Question: which of 8 films that contain cobalt has a net spin moment per atom of 1.1 μB, within 0.1 μB? We calculate the net spin moment per atom with PBE in GPAW 26.7.0, one candidate at a time.

From earlier calculations, the density of states near the Fermi level of each candidate is already known:

```
candidate,crystal structure,film,DOS within 0.2 eV of the Fermi level (states/eV per atom)
ZrTiCoSi2(100),I-4m2,5.7 Å,0.842
Al2CoNi(100),I4/mmm,6.1 Å,0.606
FeCo4(001),Immm,12.6 Å,1.048
CoNiH2(001),–,"7 Å, Co at the surface",0.863
Co2Rh(11-20),CdI2 type,6.5 Å,1.326
FeCoB(010),Pbcm,7.5 Å,0.934
Co3Ru2(111),–,"10 Å, Ru at the surface",1.400
Co2NiIr(100),–,"10 Å, Co at the surface",1.278
```

For films that contain cobalt, earlier results point one way: a higher density of states near the Fermi level mostly comes with a larger net spin moment per atom. The choice of candidate follows this. Starting with ZrTiCoSi2(100), we get a net spin moment per atom of 0.2 μB. Too low. So next a crystal with a higher density of states near the Fermi level: Co2NiIr(100), whose density of states near the Fermi level is 1.278 states/eV per atom. It gives 1.1 μB. That matches the target of 1.1 μB, so this crystal is the one, found after two runs.